### Biaxial strain in the (010) plane and the density of Al3GaInP5 (Imm2)

For Al3GaInP5 (Imm2), the question was at which biaxial strain in the (010) plane its density would equal 3.388 g/cm³, within 0.010 g/cm³. It was answered with PBEsol calculations run in VASP 6.6.1. The calculations could be set up only at the following settings: -2.4, -1.2, 0, +1.2 and +2.4 %.

At 0 %, the first result was 3.277 g/cm³. The last value was too low. The next setting, -2.4 %, was taken from the side indicated by the fact that stretching a crystal usually lowers its density, and the run gave 3.381 g/cm³. That value was close enough to 3.388 g/cm³, and the search stopped there, having taken two runs.